# Searching crystals of the CsCl type for a chosen elastic constant C12

The question: which of 12 crystals of the CsCl type has an elastic constant C12 of 74.22 GPa, within 5.00 GPa? The elastic constant C12 is calculated with CHGNet 0.3.0 in the chgnet package, for one candidate at a time.

Each candidate's mean nearest-neighbour distance is already known from earlier work. Here they are.

| candidate | mean nearest-neighbour distance (Å) |
|---|---|
| ScAg | 2.9824 |
| ZrZn | 2.8893 |
| YZn | 3.1068 |
| AlPt | 2.6763 |
| ZrV | 2.8817 |
| HfPt | 2.8843 |
| ZnAu | 2.7663 |
| HfV | 2.8518 |
| ScPt | 2.8622 |
| VRu | 2.6093 |
| AlRu | 2.5969 |
| FeCo | 2.4548 |

We use a rule from earlier results for crystals of the CsCl type. A larger mean nearest-neighbour distance usually comes with a lower elastic constant C12. This guides the choice. First up is AlRu, with a result of 170.56 GPa. That is too high. So we pick a crystal with a larger mean nearest-neighbour distance: ScAg, whose mean nearest-neighbour distance is 2.9824 Å. It gives 62.46 GPa. A straight line through the last two results puts the target at a mean nearest-neighbour distance of about 2.9405 Å. Of the candidates left, ZrZn comes nearest, at 2.8893 Å, and it gave 76.33 GPa. The search ends here. This crystal is the one.